We want the band gap of In2SeS (P-6m2) to equal 0.64 eV, within 0.03 eV. The setting we vary is the biaxial strain in the (0001) plane. Each run is an r2SCAN+D3(BJ) calculation in VASP 6.6.1. Keep in mind that only a few settings are available. They are -1, 0, +1 and +2 %.

At 0 %, the first calculation yields 1.00 eV. We are too high. A single run cannot show the right direction. The second run, at -1 %, gives 1.19 eV.

Let us use a straight line through the last two results. It suggests about +1.9 %. The closest setting we can run is +2 %. The result there is 0.63 eV. We have hit the target within the tolerance. The search is over.